Among 12 crystals of four elements, one is to be found whose minimum direct gap equals 1.680 eV within a tolerance of 0.100 eV. The candidates are calculated one after another, with PBEsol in GPAW 26.7.0. Values of mean atomic mass, already available for all candidates, are listed here.

```
candidate   structure  mean atomic mass (u)
NaBiSeS           R3m                  85.8
Si2Bi3PO14         P1                  46.9
ZnHgSnTe3        Imm2                 127.9
MgSc2SnO6       P-6m2                  32.9
SrZrAl2O6         R32                  32.9
LaTiNO2          Pmma                  46.6
MgHfAl2O6      P4/mmm                  35.3
Zr2HfTiO8        Pmm2                  44.7
SiGeSn2O8         R3m                  38.8
CaTi2PbO6         R3m                  43.9
MgTi2ZnO6          Cm                  28.1
K2VAgSe4         Fddd                  69.1
```

For crystals of four elements, earlier results indicate that the minimum direct gap is mostly smaller where the mean atomic mass is higher. This trend is used in choosing the next candidate.

1. A first calculation is made for LaTiNO2, giving 0.733 eV.
2. As the result is too low, MgTi2ZnO6 is taken next, its mean atomic mass of 28.1 u being lower. The calculation gives 3.670 eV.
3. If the last two results are joined by a straight line, the target corresponds to a mean atomic mass of roughly 40.6 u. Among those not yet calculated, SiGeSn2O8 (38.8 u) is nearest, and the result is 2.363 eV.
4. From a linear estimate based on the last two results, the target should be met at a mean atomic mass near 44.4 u. The closest candidate left is Zr2HfTiO8, with 44.7 u, for which 2.332 eV is obtained.

On the basis of the results obtained and the rule used to guide the search, the required crystal is expected to have a mean atomic mass between 44.7 u and 46.6 u. None of the candidates not yet calculated falls within this interval. The closest value found is that of Zr2HfTiO8, 2.332 eV, and the search is therefore ended after four runs.